## Finding the pressure at which CoNi6PtSi8 (Pm) reaches a target lattice parameter a

At which pressure does the lattice parameter a of CoNi6PtSi8 (Pm) reach 5.2319 Å, within 0.0020 Å? This question is answered by calculations with PET-OMat-S in UPET. Each run must use one of the following settings: 0, 2.5, 5 and 10 GPa.

The run at 0 GPa serves as a starting point and gives 5.2577 Å. The value obtained so far is too high. Since pressure usually shortens the lattice parameters, the next run uses 2.5 GPa, which gives 5.2454 Å. From the last two runs, a linear estimate gives about 5.2 GPa. The next run is made at 5 GPa, the setting closest to it, with the result 5.2333 Å. This agrees with the target of 5.2319 Å within the tolerance, which concludes the search after three runs.